Elastic constant C44 among crystals that contain aluminium

This search looks for a crystal among 14 crystals that contain aluminium whose elastic constant C44 comes to 78 GPa, to within 3 GPa. Each is calculated in turn with PET-OMAD-S in UPET.

Earlier calculations supply formation energy for all candidates, listed below.

```
candidate	structure	formation energy (eV/atom)
ZnAl4As4S	R3m	-0.503
AlGa3InSb5	R3m	-0.101
TaAl3	I4/mmm	-0.313
Al7SbAs6	I-4m2	-0.375
AlGa3SbP3	R3m	-0.311
Al4Cu	I4/mmm	-0.067
Al2GaAsP2	I-4m2	-0.459
AlRh2Mo	P4/mmm	-0.609
AlRu	NiAs type	-0.360
TiAlAu	half-Heusler	-0.454
Al8SbAsP6	R3m	-0.467
Al2Au	antifluorite	-0.441
AlRh	CsCl type	-1.097
AlIn2Sb2P	I-4m2	-0.108
```

For crystals that contain aluminium, a higher formation energy has mostly gone with a lower elastic constant C44 in earlier results. That trend steers the selection. AlIn2Sb2P is run first and gives 32 GPa. This lies below the target. A crystal with a lower formation energy is tried next: Al2Au, at -0.441 eV/atom. The result is 48 GPa. Linear estimate: formation energy near -1.065 eV/atom. AlRh, at -1.097 eV/atom, is nearest among those left and gives 113 GPa. The result is above target, so AlRh2Mo, with a higher formation energy of -0.609 eV/atom, is next. It gives 159 GPa. The result for AlRh2Mo moved away from the target, against the rule of thumb. Formation energy is not all that counts. Result too high. Next candidate TiAlAu, formation energy -0.454 eV/atom, higher than before. Result 79 GPa. Target met. This crystal ends the search after five runs.